We want to find the biaxial strain in the (001) plane that brings the density of CaSe (rock salt) to 3.72 g/cm³, within 0.01 g/cm³. The density is calculated with PBE, using GPAW 26.7.0. The available settings are limited to -1, 0, +1 and +2 %, and no runs are possible between or beyond them.

Starting at +1 %, the calculation gives 3.67 g/cm³. With the result too low, the choice of the next setting follows from the fact that stretching a crystal usually lowers its density. Running -1 % gives 3.79 g/cm³.

A linear estimate from the last two runs puts the target at about +0.2 %. We run the nearest available setting, 0 %, and get 3.73 g/cm³. That result is close enough to 3.72 g/cm³, and the search stops.